In this protocol the band gap of 10 crystals that contain germanium is calculated one crystal after the other with LDA in Quantum ESPRESSO until one of them reaches 1.97 eV within 0.10 eV. As a preliminary step, the crystal structures had been relaxed with PBEsol, and these structures were then used unchanged. The candidates are listed below together with their mean atomic mass, which is known beforehand.

<table>
<tr><th>candidate</th><th>mean atomic mass (u)</th></tr>
<tr><td>CoNi3Ge4 (Pm)</td><td>65.69</td></tr>
<tr><td>SrNi2Ge2 (I4/mmm)</td><td>70.05</td></tr>
<tr><td>SiGeO4 (P6_3mc)</td><td>27.45</td></tr>
<tr><td>Mo5Ge3 (I4/mcm)</td><td>87.20</td></tr>
<tr><td>Mg2GeO4 (spinel)</td><td>26.46</td></tr>
<tr><td>Ru2SiGe (P4/mmm)</td><td>75.71</td></tr>
<tr><td>SiGe4SnN8 (R3m)</td><td>39.24</td></tr>
<tr><td>NiPdGe2 (Pmn2_1)</td><td>77.59</td></tr>
<tr><td>ZrSi2GeSn2N8 (Pm)</td><td>40.68</td></tr>
<tr><td>HfSi2GeO8 (Pm)</td><td>36.27</td></tr>
</table>

Since earlier results for crystals that contain germanium show a smaller band gap mostly accompanying a higher mean atomic mass, this relation serves as a guide in the search.

The calculation for SrNi2Ge2, the first candidate, yields 0.00 eV. Since the result lies below the target, we turn to a crystal with a lower mean atomic mass, namely ZrSi2GeSn2N8 at 40.68 u. It gives 1.38 eV. From the last two results on a straight line, the target lies at about 28.12 u in mean atomic mass. The run on SiGeO4 (27.45 u) gives 3.91 eV. The straight line through the last two results hits the target near 37.59 u in mean atomic mass. Of the crystals left, HfSi2GeO8 is nearest, with 36.27 u. It comes out at 1.96 eV. With this value inside the tolerance, the crystal sought has been found, and the search ends after four runs.